Finding the pressure that gives Sr2CaMoO6 (Fm-3m) a chosen density

At which pressure does the density of Sr2CaMoO6 (Fm-3m) come to 5.01 g/cm³, within 0.01 g/cm³? The following runs with PBEsol in Quantum ESPRESSO 7.5 settle this. In this workflow the setting can take the values 0, 2, 4, 6 and 8 GPa and nothing in between.

At 0 GPa, the first calculation gives 4.90 g/cm³. So far the result is too low, and pressure raises the density. The search therefore moves to 4 GPa, on the side that corrects this, and obtains 5.05 g/cm³. A straight line through the last two runs reaches the target at about 2.9 GPa. The nearest setting available is 2 GPa, which gives 4.98 g/cm³. At this point the search has run out of settings to try. The results for 2 GPa and 4 GPa, which sit next to each other, lie on either side of 5.01 g/cm³, but both fall outside the tolerance. We report 2 GPa as the closest, with 4.98 g/cm³, and note that linear interpolation would place the target near 2.9 GPa.

The table below lists every run described above, in the order in which it was made.

<table>
<tr><th>pressure (GPa)</th><th>density (g/cm³)</th></tr>
<tr><td>0</td><td>4.90</td></tr>
<tr><td>4</td><td>5.05</td></tr>
<tr><td>2</td><td>4.98</td></tr>
</table>